You want to know what strain along [100] under uniaxial stress brings the density of states near the Fermi level of CePt (Cmcm) to 3.332 states/eV per atom, give or take 0.010 states/eV per atom. I find out with PBEsol in GPAW. Keep in mind that the setup allows 0, +1.2, +2.4 and +3.6 % and nothing else.

The first run, at 0 %, gives 3.264 states/eV per atom.

A value below the target came from the very first run, which used an extreme setting. Only the settings on the opposite side are left, and +1.2 % is tried next, giving 3.328 states/eV per atom. It falls within the tolerance, which ends the search after two runs.